The aim is a volume per atom of 14.08 Å³ for TiSi (Pnma), within 0.01 Å³. The strain along [100] under uniaxial stress required is searched for with LDA in VASP. No settings other than -3, -2, -1 and 0 % were considered in the runs.

The first calculation, at 0 %, results in 14.21 Å³. It is known that stretching a crystal usually gives it more volume. As the current value is too high, −2 % is run next and gives 14.08 Å³. The target of 14.08 Å³ is met within the tolerance, and the search is stopped.